## Setting the density of AlGaIn2O6 (P-6m2) by variation of strain along [0001] under uniaxial stress

Calculations with MACE-MPA-0, performed in MACE, were used to establish at which strain along [0001] under uniaxial stress the density of AlGaIn2O6 (P-6m2) came to 6.03 g/cm³ within a tolerance of 0.01 g/cm³. Only the settings 0, +1, +2 and +3 % were accessible to the calculations.

The initial setting was +1 %, for which 6.00 g/cm³ was obtained.

The current value was too low, and because stretching a crystal usually lowers its density, the search turned to the side this implied. At 0 % the result was 6.03 g/cm³. This met the target of 6.03 g/cm³ within the tolerance, and no further runs were made.